**Search over biaxial strain in the (0001) plane for the target maximum zone-centre phonon frequency without LO shift of Al2CdSnO6 (P-3m1)**

For Al2CdSnO6 (P-3m1), we vary the biaxial strain in the (0001) plane and calculate the maximum zone-centre phonon frequency without LO shift with rev-vdW-DF2 in VASP until it meets 870.8 cm⁻¹, within 2.0 cm⁻¹. Only the settings -1.5, -0.75, 0, +0.75 and +1.5 % are available for runs.

The search begins at 0 %, with a result of 845.0 cm⁻¹. The value lies below the target. A single run gives no direction, so we try -1.5 % next and obtain 869.9 cm⁻¹. That is within the tolerance, which ends the search after two runs.